At which share of Se replaced by S does the lattice parameter a of PtSe2 (single layer) reach 3.62 Å, within 0.01 Å? We answer this with PET-MAD-S 1.6 calculations in UPET 0.3.1. Only the settings 0, 33.3, 66.7, 83.3 and 100 % can be computed, and the search is restricted to them.

The first run, at 83.3 %, gives 3.59 Å.

The result falls short of the target. To find the direction, we run at 33.3 % and obtain 3.68 Å.

From the last two runs, a linear estimate gives 67 %. At 66.7 %, the closest available setting, the result is 3.62 Å.

This is within the tolerance, so the search stops here.